Finding the biaxial strain in the (111) plane that sets the strain normal to the plane of HgSe (zinc blende)

This search looks for the biaxial strain in the (111) plane at which the strain normal to the plane of HgSe (zinc blende) comes to 2.344 %, within 0.200 %. Each run uses PET-MAD-S 1.6 in UPET. Only the values -2.4, -1.2, +1.2 and +2.4 % can be sampled in the calculations.

The starting point is +1.2 %. It gives −1.016 %. The last value was too low. It is known that a crystal that is stretched in a plane usually gets thinner across it. This points to −1.2 % as the next setting. The run gave 1.191 %. A straight line through the last two runs reaches the target at about −2.5 %. The nearest available setting is −2.4 %, which gives 2.331 %. This result lies close enough to the target of 2.344 %. The search stops after three runs.